**Search among crystals that contain osmium for a target formation energy**

We searched 11 crystals that contain osmium for one with a formation energy of −0.3808 eV/atom (within 0.0500 eV/atom). Candidates were calculated one after another with PBEsol in VASP. The candidates and their already known mean atomic masses were as follows.

| candidate | structure | mean atomic mass (u) |
|---|---|---|
| Os3Ge | P6_3/mmc | 160.8 |
| OsSnTe | Pmn2_1 | 145.5 |
| Co2Os | C2/c | 102.7 |
| Ta4Ru3Os | C2 | 152.2 |
| Al2Os6C | P4/mmm | 134.2 |
| LuOs2 | P6_3/mmc | 185.1 |
| OsSe2 | Pnnm | 116.1 |
| Sr2CaOsO6 | Fm-3m | 50.2 |
| Os2Si3 | P-4c2 | 92.9 |
| Os2As2O7 | Fd-3m | 58.4 |
| OsAsP | P2_12_12 | 98.7 |

Earlier results had shown that, for crystals that contain osmium, the mean atomic mass and formation energy mostly rise together, a higher mean atomic mass going with a higher formation energy. This informed the choice.

The first candidate was Al2Os6C, and its formation energy came out as 0.2681 eV/atom. Too high. The next candidate, OsAsP, had a lower mean atomic mass of 98.7 u and came out at −0.3827 eV/atom. This was the crystal we were looking for, so the search ended after two runs.